Effective electron mass across crystals that contain bismuth: finding a match to the target

The aim is to find, among 8 crystals that contain bismuth, a crystal whose effective electron mass is 0.49 mₑ to within 0.05 mₑ. Each candidate is calculated in turn with r2SCAN using GPAW. The geometries used here come from an earlier relaxation with PBE. The table below lists the band gap for each candidate, taken from earlier calculations.

| candidate | structure | band gap (eV) |
|---|---|---|
| Ba2TaBiO6 | R-3 | 2.91 |
| AlBi3O6 | R3 | 2.67 |
| K2NbBiO6 | Fm-3m | 0.59 |
| LiScBi2O7 | C2 | 1.13 |
| GaInBi2O6 | P-6m2 | 1.61 |
| Cs2NaBiF6 | Fm-3m | 5.49 |
| Sr2Bi2BrClO4 | Amm2 | 3.72 |
| NbSi2BiO8 | I-4m2 | 1.23 |

In earlier results for crystals that contain bismuth, those with a larger band gap have mostly had a larger effective electron mass as well, and this guides the choice here.

1. The search begins with Cs2NaBiF6, for which the effective electron mass is 4.21 mₑ.
2. As the result lies above the target, the search continues with LiScBi2O7, where the band gap is smaller at 1.13 eV, and obtains 0.51 mₑ.

This crystal fits the requirement, so no further candidates need to be checked.